Choosing the biaxial strain in the (0001) plane at which Hf2Ti2AlN3 (P-3m1) attains a required mean nearest-neighbour distance

This section looks for the biaxial strain in the (0001) plane at which the mean nearest-neighbour distance of Hf2Ti2AlN3 (P-3m1) comes to 2.251 Å (to within 0.001 Å). The calculations use PBEsol in Quantum ESPRESSO. Calculations can be run only at the following settings: -0.75, 0, +0.75 and +1.5 %.

A first calculation at 0 % yields 2.238 Å. As things stand the result is too low. We know that stretching a crystal usually moves its atoms apart, and this points towards +0.75 %. That setting gives 2.244 Å.

From the last two runs, a linear estimate places the target near +1.62 %. The run at +1.5 %, the nearest available, yields 2.251 Å. Since this is close enough to 2.251 Å, the search ends at this point.